How the pressure sets the mean nearest-neighbour distance of B2PN (P-6m2)

Our target is a mean nearest-neighbour distance of 1.6797 Å for B2PN (P-6m2), within 0.0006 Å, and the setting to vary is the pressure. Each run is a PET-OMat-S+D3(BJ) calculation in UPET 0.3.1. The calculations can only be run at a fixed set of settings, however: 0, 1, 2 and 4 GPa.

The opening run is made at 0 GPa and returns 1.6855 Å. Because pressure usually brings the atoms closer together, a value that is too high points towards 1 GPa. Running that setting yields 1.6823 Å. On a straight line through the last two points, the target falls at about 1.8 GPa. The closest setting we can use is 2 GPa, and it yields 1.6799 Å. This falls within the tolerance of the target, and the search ends after three runs.